At what share of Mg replaced by Zn does the density of Mg4SiSnO8 (F-43m) come to 5.54 g/cm³? A result within 0.09 g/cm³ is accepted, and each run is made with r2SCAN in the unnamed code. It is assumed that runs are possible at 0, 25, 50, 75 and 100 % and at no other settings.

The first run, at 50 %, gives 5.13 g/cm³.

As the result lies too low and one run gives no direction, a second calculation is carried out at 75 %. It yields 5.56 g/cm³.

This meets the target: at 75 %, the value is 5.56 g/cm³.